Calculations with PBE in VASP were used to find the strain along [100] under uniaxial stress giving MnCuP (P4/nmm) a transverse strain of −0.480 %, within 0.060 %. Only the settings -2.4, -1.2, +1.2 and +2.4 % were available for the runs.

At −1.2 %, the first run gave 0.296 %. With the value so far too high, the search moved to the side indicated by the physics, because a crystal that is stretched in one direction usually shrinks across it. The run at +1.2 % gave −0.272 %. A linear estimate from the last two runs put the target at about +2.1 %. The run was made at +2.4 %, the nearest available, and gave −0.519 %. This was within the tolerance, and the search ended after three runs.